The minimum direct gap of SiO2 (P3_121) should come to 3.89 eV, within 0.01 eV. Runs with PBEsol in Quantum ESPRESSO 7.5 search for the thickness of a film with (0001) faces that gives it. We can run at 5.5, 9.1, 12.7 and 16.4 Å only.

A first run at 5.5 Å yields 3.64 eV. The opening run took the outermost setting and fell short of the target. This leaves a single direction open. Moving to 9.1 Å gives 3.78 eV. Moving further in the same direction, to 12.7 Å, gives 3.85 eV. The last step went the right way but not far enough, so the next run goes further, to 16.4 Å: 3.89 eV. That is close enough to the target of 3.89 eV, and the search stops after four runs.